The aim is to find the pressure at which MgZnO2 (P-6m2) has a minimum direct gap of 1.97 eV, to within 0.01 eV. I use PBEsol in VASP. Available settings: 0, 1.5, 3 and 4.5 GPa. Calculations at other settings are not possible.

At 1.5 GPa, the result is 1.95 eV.

The value falls short of the target. With only one run I cannot tell which way to go, so I try 3 GPa, which gives 1.98 eV. The value is close enough to 1.97 eV, so I end the search after two runs.